The task is to find out at which strain along [0001] under uniaxial stress the density of states near the Fermi level of Mn3GaFe3Bi (P-6m2) equals 0.844 states/eV per atom, within 0.007 states/eV per atom, using calculations with PBE in GPAW. Only the settings -3, -2, -1 and 0 % can be used for the runs, so we have to pick from this list.

Our first run is at 0 %. It gives 0.857 states/eV per atom. Here is what we know so far: the first run used the end of the range, and its value is too high. The remaining settings all lie on one side of it. Trying −1 % next, we get 0.823 states/eV per atom. No setting hits the target of 0.844 states/eV per atom. It falls between the results for −1 % and 0 %, which sit next to each other, yet both miss by more than the tolerance. The nearest result comes from 0 %: 0.857 states/eV per atom. Drawing a straight line between the two gives an estimate of about −0.4 %.